For Ba2AgSi3 (Fddd), we search for the strain along [001] under uniaxial stress that brings the transverse strain to 0.203 %, accepting any result within 0.040 %. All runs use PET-OMat-S+D3(BJ) in UPET. Runs are available at -2.4, -1.2, +1.2 and +2.4 % and at no other settings.

The first run, at +1.2 %, gives -0.216 %. The value obtained so far is too low. Since a crystal that is stretched in one direction usually shrinks across it, the next run uses -2.4 %, which gives 0.459 %. Fitting a straight line through the last two runs, we expect the target near -1.0 %. The closest setting available is -1.2 %, and there the result is 0.209 %. The result is close enough to the target of 0.203 %, and no further runs are needed.